The question was at which biaxial strain in the (100) plane the band gap of MgGeN2 (Pna2_1) reaches 3.86 eV, to within 0.02 eV. I've tried to answer it with HSE06@PBE calculations in GPAW. For the geometries, I used structures that had been relaxed with LDA beforehand. The set-up only allows runs at 0, +1, +2 and +3 %, so I can't check any intermediate values.

A first calculation at 0 % came out at 4.30 eV. The first run used a setting at one end of the range, and its result was too high. That leaves only the settings on one side, so I tried +1 % next, which gave 4.23 eV.

Since the value moved towards the target without reaching it, I carried on in the same direction to +2 %, which gave 4.05 eV. A straight line through the last two runs reaches the target at about +3.1 %. The nearest available setting is +3 %, which gave 3.87 eV. That falls within the tolerance, so no further runs were needed.